Aim: find the strain along [001] under uniaxial stress at which the mean nearest-neighbour distance of Sn2SeS (Pmm2) reaches 2.7851 Å, within 0.0008 Å. Calculations with SevenNet-0 in SevenNet answer this. Calculations can be done at -1.5, -0.75, 0, +0.75 and +1.5 % and at no other setting.

First run at -0.75 %. Result: 2.7884 Å. Above the target. One point gives no direction. Second run at -1.5 %: 2.7927 Å. The last two runs define a straight line. It meets the target near -0.17 %. The closest setting is 0 %, which gives 2.7849 Å. This matches 2.7851 Å within the tolerance. The search stops after three runs.